### On the biaxial strain in the (111) plane required for a given band gap of CaF2 (fluorite)

At which biaxial strain in the (111) plane does the band gap of CaF2 (fluorite) come to 10.62 eV, within 0.01 eV? Calculations with G0W0@PBE, carried out in VASP 6.6.1, are used to answer this. The geometries used here come from a relaxation carried out beforehand with PBEsol. A run may be performed at each of the settings -1, 0, +1 and +2 %, but at no other setting.

At 0 %, the first calculation yields 10.60 eV. The value is too low, but the direction in which to move is not yet known. A second run is therefore made at -1 %, giving 10.65 eV. No available setting meets the target of 10.62 eV. The neighbouring settings -1 % and 0 % bracket it, yet both results fall outside the tolerance. The nearest is 0 %, at 10.60 eV, and linear interpolation between the two places the target at about -0.4 %.